## Selecting from crystals that contain indium by band gap

Which of 8 crystals that contain indium has a band gap of 0.96 eV, within 0.05 eV? The band gap is calculated for one candidate at a time with LDA in CP2K. The geometries were not optimised in these runs but taken from relaxations performed with PBEsol. The candidates and their mean atomic mass, which is already known, are given below.

| candidate | structure | mean atomic mass (u) |
|---|---|---|
| GaIn3Te2Se2 | C2 | 103 |
| Ga2InSbAs2 | P3m1 | 88 |
| In2O3 | Ia-3 | 56 |
| YSc2InN4 | R3m | 44 |
| InAlN2 | R3m | 42 |
| ScAlGa2In2N6 | Cm | 44 |
| InTe | I4/mcm | 121 |
| ScInN2 | R3m | 47 |

The selection is guided by a trend seen in earlier results for crystals that contain indium: those with a higher mean atomic mass tend to have a smaller band gap.

1. The first result, for ScInN2, is 1.32 eV.
2. The result is too high, so a crystal with a higher mean atomic mass is taken next: In2O3, with a mean atomic mass of 56 u. It gives 0.93 eV.

With this result inside the tolerance, the crystal is identified and the search stops.